We have 14 crystals of four elements. We want one with an effective hole mass of 1.6 mₑ, give or take 0.1 mₑ. Each candidate is calculated separately with vdW-DF-C09 in SIESTA 5.4.2.

Earlier calculations already give the band gap for each candidate. The table shows them.

\begin{tabular}{lrr}
\hline
candidate & structure & band gap (eV) \\
\hline
Cs3Sn2PbBr9 & P-3m1 & 0.549 \\
MgZnCd2Se4 & Cm & 1.113 \\
MgZn5Te3S3 & P31m & 0.304 \\
Mg2Zn2CdSe5 & Imm2 & 1.511 \\
WMoTe2S2 & Cm & 0.422 \\
NaScTi2O6 & P4/mmm & 1.414 \\
Ga7InAs3P5 & Cm & 0.882 \\
NbInSi2O8 & I-4m2 & 2.829 \\
Ge2Bi2Te4S & R3m & 0.413 \\
K4AgAuSb2 & C2/m & 1.133 \\
ZrHf2Se2S4 & C2/m & 0.462 \\
NaCNO & R3m & 4.431 \\
MgSc2SiO6 & P-6m2 & 1.946 \\
YAl3P2N2 & Cm & 0.740 \\
\hline
\end{tabular}

For crystals of four elements, a larger band gap mostly goes with a larger effective hole mass. That is what earlier results show. So it guides which candidate we pick. First up is MgZn5Te3S3, which gives 0.3 mₑ. That is too low. So we want a crystal whose band gap is larger. We take MgSc2SiO6, with a band gap of 1.946 eV. It gives 1.6 mₑ. This is close enough to 1.6 mₑ. So this crystal is the one we wanted.